At which share of Si replaced by Ge does the mean nearest-neighbour distance of WSi2 (I4/mmm) come to 2.5943 Å, within 0.0030 Å? Calculations with r2SCAN in the unnamed plane-wave code answer this. No values are stored for settings other than 0, 25, 50, 75 and 100 %.

At 0 %, the starting run gives 2.5887 Å. A first run at the edge of the range gave a value that was too low. Because settings remain on one side only, 50 % is tried next. It gives 2.6191 Å. Results at 0 % and 50 % lie on either side of the target, so 25 %, lying between them, is next. It gives 2.6023 Å. Between 0 % and 25 %, two neighbouring settings, the results bracket 2.5943 Å, but neither is within the tolerance. 0 % is the nearer of the pair and gives 2.5887 Å. Drawing a straight line between the two results suggests that the target would be reached at about 10 %.